Calculations with MACE-MPA-0 in MACE 0.3.16, made one candidate at a time, are used to find which of 12 crystals that contain germanium reaches a longitudinal speed of sound of 7.382 km/s, within 0.100 km/s.

The table that follows sets out the mean nearest-neighbour distance for each candidate, taken from earlier calculations.

```
candidate    structure  mean nearest-neighbour distance (Å)
Ni2SiGe         Pmc2_1                               2.3150
Ba2SiGe           Amm2                               3.0086
Ba2GeSnO6       P4/mmm                               2.1592
Hf3TiGe4          Cmmm                               2.6493
PtIr7SiGe7          Cm                               2.4713
Si3Ge2SnN8          Pm                               1.7906
MoSiGe          P3_212                               2.6111
HfSiGeSnO8        Cmm2                               1.8744
Ti3GeO8           C2/m                               1.9361
Hf3Rh3Si2Ge        P-6                               2.5909
Ge9Sn             Imm2                               2.4947
Cu4GeP10           R3m                               2.2356
```

Among crystals that contain germanium, a larger mean nearest-neighbour distance has usually gone together with a lower longitudinal speed of sound. That pattern steers the search.

For Ba2SiGe, the first crystal calculated, the longitudinal speed of sound is 3.272 km/s. Too low, so we turn to a smaller mean nearest-neighbour distance, choosing Ba2GeSnO6 (2.1592 Å), which gives 6.098 km/s. Since the value is below the target, a crystal with a smaller mean nearest-neighbour distance comes next. HfSiGeSnO8, whose mean nearest-neighbour distance is 1.8744 Å, yields 7.338 km/s. This crystal is the one the search set out to find.